Which of 13 crystals that contain magnesium has a maximum zone-centre phonon frequency without LO shift of 1374.88 cm⁻¹, to within 50.00 cm⁻¹? To answer this, candidates are calculated one after another with PET-OMAD-S, using UPET.

The known values of mean atomic mass for the candidates are collected in the table below.

\begin{tabular}{lr}
\hline
candidate & mean atomic mass (u) \\
\hline
MgInAg2 (Heusler) & 88.72 \\
MgGaAgPt (F-43m) & 99.24 \\
Mg7HgTe2Se6 (Amm2) & 68.73 \\
Mg3ZnSe4 (P-43m) & 56.77 \\
Mg5Te3Se2 (R3m) & 66.23 \\
SrMg2AlIn (I4mm) & 55.61 \\
MgBeS4 (P2\_1/c) & 26.93 \\
MgCdAsCl (P-6m2) & 61.77 \\
MgPbTeSe (R3m) & 109.52 \\
Mg2ZnSi2 (P2/c) & 34.03 \\
BaMg2Si2 (I4/mmm) & 48.42 \\
Mg2FeH6 (Fm-3m) & 12.28 \\
MgZnSeS (R3m) & 50.18 \\
\hline
\end{tabular}

The choice among the candidates draws on earlier results for crystals that contain magnesium, in which those with a higher mean atomic mass mostly have a lower maximum zone-centre phonon frequency without LO shift.

1. The search started from Mg3ZnSe4, for which the calculated maximum zone-centre phonon frequency without LO shift is 297.25 cm⁻¹.
2. The last result is too low, so a crystal with a lower mean atomic mass was taken next: Mg2FeH6, with a mean atomic mass of 12.28 u. It gave 1953.51 cm⁻¹.
3. Joining the last two results by a straight line gives a mean atomic mass of about 27.82 u for the target. Among those left, MgBeS4 (26.93 u) is nearest, and its result was 476.13 cm⁻¹.

The search has concluded without a match. On the basis of the results so far and the rule that guided the search, the wanted crystal should have a mean atomic mass between 12.28 u and 26.93 u, but none of the untried candidates falls in that interval. The closest result was that of Mg2FeH6, at 1953.51 cm⁻¹.